The aim here is to find the share of Te replaced by S for which Bi4Sb2Te9 (single layer) has a lattice parameter b of 20.7019 Å, within 0.0500 Å, using PET-OMAD-S calculations in UPET 0.3.1. Runs are limited to 0, 22.2, 66.7, 88.9 and 100 %, and no intermediate settings are available.

Starting at 100 %, we obtain 20.5794 Å.

At the extreme setting used first, the value was too low. Settings on one side are therefore the only ones left, and 88.9 % was tried next. It gave 20.7009 Å. This lies within the tolerance, and the search is complete after two runs in total.